The aim is to find the strain along [001] under uniaxial stress at which InCuW2O8 (P2) has a mean nearest-neighbour distance of 1.9100 Å, to within 0.0005 Å. Runs are made with PBE in SIESTA 5.4.2. The calculations are limited to -2, -1, 0, +1 and +2 %, and no other settings are possible.

Run 1 is at +2 %. It gives 1.9177 Å. So far the result is too high. From physics we know that stretching a crystal usually moves its atoms apart. Following that, the next run is at 0 %, which gives 1.9129 Å. The linear estimate from the last two runs is about -1.2 %. The nearest setting that can be used is -1 %. It gives 1.9101 Å. With this, the target 1.9100 Å is met within the tolerance. The search is complete.

All runs from this search are collected below in the order they were carried out.

```
strain (%)	mean nearest-neighbour distance (Å)
2	1.9177
0	1.9129
-1	1.9101
```